Crystals of space group P-3m1 screened for minimum direct gap

The question is which of 17 crystals of space group P-3m1 has a minimum direct gap of 0.8 eV, within 0.1 eV. I calculated the minimum direct gap for one candidate at a time, with PBEsol in VASP.

The formation energy of every candidate is already known from earlier calculations. I have listed them below.

```json
[
  {"candidate": "Sr3ZrTi2O9", "formation energy (eV/atom)": -3.31},
  {"candidate": "SrNb2Pb3O9", "formation energy (eV/atom)": -2.18},
  {"candidate": "BaSr2S3", "formation energy (eV/atom)": -2.15},
  {"candidate": "BaPb2S3", "formation energy (eV/atom)": -1.05},
  {"candidate": "Ce2ZrO6", "formation energy (eV/atom)": -3.52},
  {"candidate": "K4PdPtC4", "formation energy (eV/atom)": 0.01},
  {"candidate": "GaCu2BiO4", "formation energy (eV/atom)": -0.98},
  {"candidate": "BaSnP2O8", "formation energy (eV/atom)": -2.43},
  {"candidate": "Cs4PdPtC4", "formation energy (eV/atom)": 0.00},
  {"candidate": "Nb2GeO6", "formation energy (eV/atom)": -2.24},
  {"candidate": "Sc2Ge2Te5", "formation energy (eV/atom)": -0.67},
  {"candidate": "GaAu2BiO4", "formation energy (eV/atom)": -0.84},
  {"candidate": "KTlBr2", "formation energy (eV/atom)": -1.35},
  {"candidate": "LaYO3", "formation energy (eV/atom)": -3.56},
  {"candidate": "Ga3InCu4O8", "formation energy (eV/atom)": -1.31},
  {"candidate": "ScGa2InO6", "formation energy (eV/atom)": -2.31},
  {"candidate": "Cs2NaI3", "formation energy (eV/atom)": -1.58}
]
```

Earlier results tell us something about crystals of space group P-3m1. When the formation energy is higher, the minimum direct gap is mostly smaller. I relied on that.

1. The search began with Ce2ZrO6. That gives 1.9 eV.
2. Too high, so I picked ScGa2InO6, whose formation energy is higher at -2.31 eV/atom. Its result is 2.3 eV.
3. With ScGa2InO6, the rule of thumb failed. Other factors besides formation energy matter here. To bring the result down, we choose Sc2Ge2Te5, whose formation energy is higher at -0.67 eV/atom. The calculation gives 0.7 eV.

That settles it, after three runs in total.